Identification of a crystal with a specified shear modulus among crystals that contain tin

The aim is to identify which of 9 crystals that contain tin has a shear modulus of 26.16 GPa within 3.00 GPa. Candidates are calculated one after another with MACE-MPA-0 in MACE.

For each candidate, the mean nearest-neighbour distance obtained in earlier calculations is shown below.

```
candidate	mean nearest-neighbour distance (Å)
GeSnO4 (Pmmm)	1.9748
Li8SnPbO8 (Amm2)	1.9863
CuAgAu4Sn6 (P3m1)	2.7998
Si3SnO8 (Immm)	1.8123
Co3Ag5PdSn3 (P3m1)	2.6955
ZrHfSn2O8 (C2/m)	2.0961
Si2SnC (I-42d)	2.1165
SrSn2PbO6 (Fm-3m)	2.2262
Si5Sn3 (R3m)	2.4599
```

Among crystals that contain tin, earlier results show that the shear modulus is mostly lower where the mean nearest-neighbour distance is larger. The candidates are chosen with this in mind. The first candidate is GeSnO4, for which a shear modulus of 98.16 GPa is obtained. A larger mean nearest-neighbour distance is sought in the next candidate because the last result lies above the target. This leads to Si5Sn3, with 2.4599 Å, which gives 25.63 GPa. This crystal is therefore accepted as the one looked for, and the search is concluded.